Which of 16 crystals of space group R3 has a density of 6.98 g/cm³, within 0.08 g/cm³? We calculate density for one candidate at a time, at the SevenNet-l3i5+D3(BJ) level with SevenNet.

Each candidate's mean atomic mass, available beforehand, is tabulated below.

| candidate | mean atomic mass (u) |
|---|---|
| YAl3O6 | 27 |
| LiTaNbAgO6 | 48 |
| NaLiNbSbO6 | 34 |
| KLiNbSbO6 | 36 |
| Co4Si3Ge | 49 |
| LiNbSbHO6 | 32 |
| Mg2GeSnO6 | 34 |
| AlGaIn2O6 | 42 |
| LiNbAgSbO6 | 43 |
| HfTiZn2O6 | 45 |
| TiZn2GeO6 | 35 |
| ScAlGa2O6 | 31 |
| Sc2GaInO6 | 37 |
| Y3AlO6 | 39 |
| GaInO3 | 47 |
| Ga3SbO6 | 43 |

Earlier results for crystals of space group R3 indicate that those with a higher mean atomic mass mostly have a higher density, which is used to guide the search. First in line is Sc2GaInO6, with a density of 5.30 g/cm³. Next is LiTaNbAgO6, whose mean atomic mass of 48 u is higher. Its result is 6.54 g/cm³. A straight line through the last two results puts the target at a mean atomic mass of about 52 u. Closest among those left is Co4Si3Ge (49 u), which gives 7.47 g/cm³. The search concluded without a match. Based on the results obtained and the rule guiding the selection, the desired crystal should have a mean atomic mass between 48 u and 49 u, yet none of the remaining untried candidates falls within this range. The closest computed value, 6.54 g/cm³, was found for LiTaNbAgO6.